On the pressure required for a specified lattice parameter a in H2C5S2N2 (P2_1/c)

The question considered here is which pressure brings the lattice parameter a of H2C5S2N2 (P2_1/c) to 5.57 Å, to within 0.02 Å. It is answered by calculations in the unnamed code with rVV10. Runs were possible at 0, 2, 4 and 6 GPa only, and the discussion below is confined to these settings.

A first run is made at 0 GPa, yielding 5.75 Å. At 4 GPa, the calculation gives 5.48 Å. This setting was selected because the preceding value was too high and because pressure usually shortens the lattice parameters. From the last two runs, a linear estimate gives about 2.7 GPa. Of the available settings, 2 GPa lies closest, and it yields 5.58 Å. The deviation from the target is within the tolerance. The search is accordingly complete after three runs.

All calculations discussed in this section are summarised below in chronological order.

```
pressure (GPa)  a (Å)
0                5.75
4                5.48
2                5.58
```